### Finding a set mean nearest-neighbour distance among crystals of space group P6_3mc

Among 11 crystals of space group P6_3mc, which one has a mean nearest-neighbour distance of 2.406 Å, within 0.020 Å? LDA calculations in CP2K 2026.2 are run for one candidate at a time.

The table lists the mean atomic mass of all candidates, known beforehand.

```
candidate,mean atomic mass (u)
CdS,72
Ge3Sn,84
CsSnAs,109
ZnHgS2,83
In2TeSe,109
AlSe,53
KZnSb,75
GaInS2,62
TiGeO4,31
ZnS,49
HgS,116
```

For crystals of space group P6_3mc, mean atomic mass and mean nearest-neighbour distance mostly rise together: a higher mean atomic mass, a larger mean nearest-neighbour distance. This guides which candidate comes next. Starting with CdS gives a mean nearest-neighbour distance of 2.512 Å. That is too high. So the next candidate has a lower mean atomic mass: GaInS2, with 62 u. It gives 2.413 Å. This is the crystal searched for. The search ends.